The question is which of 11 crystals of space group I-42d has a volume per atom of 27.85 Å³, within 0.90 Å³. The volume per atom is calculated for one candidate at a time with PET-MAD-S 1.6 in UPET 0.3.1. As a guide, the mean atomic mass of all candidates is listed here.

| candidate | mean atomic mass (u) |
|---|---|
| GeSiC2 | 31.18 |
| InAgSe2 | 95.16 |
| SiS2 | 30.74 |
| InAuTe2 | 141.75 |
| LiAlTe2 | 72.28 |
| GeSe2 | 76.86 |
| SiTe2 | 94.43 |
| CuPN2 | 30.63 |
| CdSnBi2 | 162.27 |
| La2CdS4 | 74.07 |
| InAgS2 | 71.70 |

In crystals of space group I-42d, the mean atomic mass and volume per atom have tended to move together in earlier results: a higher mean atomic mass mostly means a larger volume per atom. That guides the search.

The first candidate, CuPN2, gives 9.55 Å³.

This is too low. Going to a higher mean atomic mass leads to InAuTe2, at 141.75 u, which gives 33.28 Å³.

This is too high. Going to a lower mean atomic mass leads to InAgSe2, at 95.16 u, which gives 27.99 Å³.

With this result the crystal counts as a match for 27.85 Å³, and no further candidates need to be checked.